For Fe (fcc), we vary the strain along [110] under uniaxial stress until the density of states near the Fermi level matches 1.688 states/eV per atom to within 0.100 states/eV per atom, calculated with LDA in GPAW 26.7.0. These calculations start from structures relaxed with r2SCAN. No setting other than -1.5, -1, -0.5 and 0 % can be sampled.

At 0 %, the initial calculation yields 2.043 states/eV per atom.

The first run used a setting at one end of the available range and gave a value above the target, so only settings on one side remain. The next run, at -1 %, gives 1.261 states/eV per atom.

A straight line through the last two runs reaches the target at about -0.45 %. The nearest available setting, -0.5 %, gives 1.303 states/eV per atom.

No available setting meets the tolerance. The target 1.688 states/eV per atom falls between the results for -0.5 % and 0 %, of which 0 % comes closest at 2.043 states/eV per atom, and a straight line between them reaches the target near -0.24 %.